Calculations with PBE in CP2K 2026.2 were used to find at which biaxial strain in the (001) plane the minimum direct gap of BaSn2PbO6 (P4/mmm) came to 1.366 eV, within 0.020 eV. Only the settings -1.6, -0.8, 0, +0.8 and +1.6 % were open to calculation.

Starting at 0 %, the calculation returned 1.161 eV.

The value lay below the target. Since a single run gave no direction, a second was made at +0.8 %, giving 1.065 eV.

The straight line through the two most recent results crossed the target near −1.71 %. At −1.6 %, the nearest available setting, the result was 1.353 eV.

With this value inside the tolerance, the search was complete after three runs.